For LiPSe2 (Cc), the biaxial strain in the (100) plane giving a volume per atom of 22.88 Å³ within 0.04 Å³ is located by calculations with PBE in VASP 6.6.1. Runs can be performed at 0, +0.8, +1.6 and +2.4 %, and at no other setting.

The search starts at 0 %, with a result of 22.00 Å³. It is known that stretching a crystal usually gives it more volume. As the value was too low, the search moved to +1.6 %, and the result was 22.60 Å³. From a straight line through the two latest runs, the target lies at about +2.35 %. The nearest setting available is +2.4 %. It gives 22.89 Å³. This meets the target within the tolerance. In total, three runs were needed.

All runs are collected in the following table in the order of execution.

| strain (%) | volume per atom (Å³) |
|---|---|
| 0 | 22.00 |
| 1.6 | 22.60 |
| 2.4 | 22.89 |